## A search over biaxial strain in the (0001) plane for a chosen band gap of Na3I2Cl (P-3m1)

For Na3I2Cl (P-3m1), the question was at which biaxial strain in the (0001) plane its band gap would equal 5.33 eV, to within 0.01 eV. Runs with G0W0@LDA in ABINIT were made to answer it. The crystal structures had been relaxed with PBE before these calculations were made. The calculations were restricted to the settings -1.5, 0, +1.5 and +3 %, and no other values were accessible.

Starting at -1.5 %, the first result was 5.14 eV. At the outermost setting the value was too low. This left the settings on one side only, and of these +1.5 % was taken next. It gave 5.28 eV. A linear estimate from the last two runs put the target at about +2.6 %, so the next run was made at the nearest available setting, +3 %. It gave 5.33 eV. This was within the tolerance, and the search ended there.